The question is: what share of Al replaced by In brings the Poisson's ratio of AlP (zinc blende) to 0.334, to within 0.003? The calculations use GFN1-xTB in tblite. For this question, the set of allowed settings is fixed: 0, 25, 50 and 100 %.

The first setting tried is 0 %, which gives 0.265. The result of the first run, made at the edge of the range of settings, was below the target. This leaves settings on one side only. Of these, 50 % is run next, with the result 0.316. The direction was right, but the step was too small. A run at 100 %, further in the same direction, gives 0.332. No further runs are needed, because this value is within the tolerance. In total, the search took three runs.